Locating the biaxial strain in the (001) plane at which Ba2HfTiO6 (P4mm) attains a given band gap

We sought the biaxial strain in the (001) plane at which the band gap of Ba2HfTiO6 (P4mm) reaches 3.42 eV to within 0.02 eV, using mBJ calculations in VASP. The geometries were taken from earlier relaxations performed with PBEsol. Runs are available at -2.4, -1.2, 0, +1.2 and +2.4 % and at no other settings.

At +2.4 %, the initial run gave a value of 3.39 eV. The result at the limiting setting was too low, which left a single direction open for the search. The value obtained with +1.2 % was 3.47 eV. No setting met the tolerance. The target of 3.42 eV lies between the results for +1.2 % and +2.4 %, which are neighbouring settings, but neither result is close enough. The nearer of the two is +2.4 %, with 3.39 eV, and linear interpolation between them places the target at about +2.0 %.